# Screening crystals of three elements for a given formation energy

Which of the 13 crystals of three elements has a formation energy of −2.74 eV/atom, to within 0.10 eV/atom? Calculations with r2SCAN in the unnamed plane-wave code answer this, taking one candidate at a time. Known mean nearest-neighbour distance of the candidates (earlier calculations):

| candidate | structure | mean nearest-neighbour distance (Å) |
|---|---|---|
| Sn3Se2S | Immm | 2.950 |
| Hf4SeS7 | R3m | 2.559 |
| HfMoO5 | Cm | 1.841 |
| LuAlO3 | R3c | 1.937 |
| In3AgAu | C2 | 2.830 |
| Ga2AgAs2 | Cmmm | 2.672 |
| VMoSi4 | Cmme | 2.554 |
| GaAgO2 | I-42d | 1.978 |
| Ta6CN5 | Amm2 | 2.081 |
| Ta3P2C | R32 | 2.426 |
| MgZnTe2 | Pmc2_1 | 2.688 |
| WMoGe | P3m1 | 2.688 |
| MgTiN2 | P3m1 | 2.021 |

In earlier results for crystals of three elements, the formation energy mostly rises with the mean nearest-neighbour distance: a larger mean nearest-neighbour distance goes with a higher formation energy. The candidates are chosen accordingly. GaAgO2 is calculated first. Its formation energy is −1.33 eV/atom. The value is above the target, which calls for a smaller mean nearest-neighbour distance. HfMoO5, at 1.841 Å, gives −2.71 eV/atom. The tolerance is met, and this crystal is the one looked for. The search took two runs.